Target: a density of 7.67 g/cm³, give or take 0.20 g/cm³. Candidates: 11 crystals that contain tin. Method: RPBE in GPAW, one crystal per run.

Known beforehand, the mean atomic mass of the candidates:

| candidate | mean atomic mass (u) |
|---|---|
| BaSrTiSnO6 (F-43m) | 48.8 |
| GeSnO4 (Cmmm) | 42.6 |
| FeSn2 (P4/mmm) | 97.8 |
| Si7Sn (Amm2) | 39.4 |
| Si3Sn5 (P-43m) | 84.7 |
| SiSn (R-3m) | 73.4 |
| SiSn3 (P3m1) | 96.1 |
| Si3Sn (P3m1) | 50.7 |
| MgSnTeSe (P3m1) | 87.4 |
| CuAgAu2Sn2 (Cmcm) | 133.8 |
| Ni2AgSn (F-43m) | 86.0 |

Earlier results for crystals that contain tin show that those with a higher mean atomic mass mostly have a higher density. That guides the choice here.

Starting with Si3Sn, we get a density of 3.44 g/cm³. The value falls short. A higher mean atomic mass should help, so FeSn2, at 97.8 u. It gives 7.60 g/cm³. So this is the crystal we were looking for.